The density of crystals that contain iron: looking for a target value

The target is a density of 8.78 g/cm³, within 0.30 g/cm³, among 13 crystals that contain iron. Calculations with PBEsol in Quantum ESPRESSO 7.5 were done for one candidate at a time. For each candidate, the known mean atomic mass is shown in the table below.

```
candidate,structure,mean atomic mass (u)
V2FeRu,P4/mmm,64.70
MnFeRh2,P4/mmm,79.15
MnFeNiPt,P3m1,91.14
FeNiPt,P3m1,103.21
TiFeO3,R3c,30.34
TaFeSb,half-Heusler,119.52
VFeO4,Cmmm,28.46
TiAlFe2,Heusler,46.63
CrFeB7C,Pm,19.55
Li4Fe3CoSe8,R-3m,55.37
FeCuBr4,Cmmm,73.17
MnFeAgGe,F-43m,72.82
MnFeNiPd,P3m1,68.97
```

In earlier results for crystals that contain iron, the mean atomic mass and the density mostly rise together, with a higher mean atomic mass going with a higher density, and this guided the choice.

The first candidate is MnFeRh2, and its density comes out as 10.09 g/cm³. The value is above the target, so the next candidate has a lower mean atomic mass. This is MnFeNiPd (68.97 u), which gives 10.07 g/cm³. Since the result is too high, I moved to Li4Fe3CoSe8, whose mean atomic mass is lower at 55.37 u, and this gives 5.61 g/cm³. A linear estimate based on the last two results suggests a mean atomic mass of about 65.04 u. Of the remaining crystals, V2FeRu (64.70 u) lies nearest to this, and its result is 8.71 g/cm³. This is within the tolerance, so this crystal is the one that was being looked for.